Target: a static permittivity of 7.81, tolerance 0.10, among 9 crystals that contain tellurium. The calculations use r2SCAN in the unnamed plane-wave code and treat one candidate at a time. The table lists the band gap of every candidate, taken from earlier calculations.

| candidate | band gap (eV) |
|---|---|
| AlCuTe2 (I-42d) | 1.65 |
| AlAgSiTeSe3 (P1) | 2.18 |
| Mg6TeSe5 (P3m1) | 2.26 |
| Mg2AlAgTe4 (I-42m) | 2.31 |
| Mg3ZnTe2Se2 (C2) | 2.64 |
| ZnCdTe2 (Pmc2_1) | 1.40 |
| Mg4BeCdTe6 (Cm) | 2.80 |
| Al2Te5 (I4/m) | 1.50 |
| CaTe (rock salt) | 1.96 |

For crystals that contain tellurium, earlier results link a larger band gap to a lower static permittivity in most cases. The search uses this to pick candidates.

The search begins with CaTe, whose static permittivity is 11.51. The value is too high. Next comes Mg2AlAgTe4, with a larger band gap of 2.31 eV, and it gives 8.17. The result exceeds the target. We move to a larger band gap and pick Mg3ZnTe2Se2 (2.64 eV), which gives 7.84. The value falls within the tolerance, which makes this the crystal the search looks for.